A worked search: the minimum direct gap of sheets that contain hafnium

Which of 11 sheets that contain hafnium had a minimum direct gap of 0.43 eV, within 0.08 eV? To find out, we calculated the minimum direct gap of one candidate at a time, using PBE+D3(BJ) in VASP 6.6.1.

The mean nearest-neighbour distance of each candidate was already known from earlier calculations. We listed these values in the table below.

| candidate | form | mean nearest-neighbour distance (Å) |
|---|---|---|
| Hf2TiS6 | single layer | 2.476 |
| ZrHfO4 | 2 layers | 2.101 |
| ZrHf2TiBr4N4 | single layer | 2.273 |
| ZrHfSe3S | 2 layers | 2.605 |
| HfPtS4 | 3 layers | 2.431 |
| Hf2BrN2Cl | single layer | 2.345 |
| ZrHfSe6 | single layer | 2.558 |
| ZrHf4S10 | 2 layers | 2.538 |
| ZrHf2SeS5 | single layer | 2.553 |
| ZrHfSe4 | single layer | 2.675 |
| Hf2SnSe3S3 | single layer | 2.591 |

We used a trend seen in earlier results for sheets that contain hafnium: those with a larger mean nearest-neighbour distance mostly had a smaller minimum direct gap. This guided which candidate we picked.

The first candidate was ZrHfSe6, and its minimum direct gap came out as 0.52 eV. The last value was too high, so we looked for a larger mean nearest-neighbour distance. With 2.605 Å, ZrHfSe3S fit, and it gave 0.45 eV. This crystal met the target of 0.43 eV within the tolerance, so we stopped.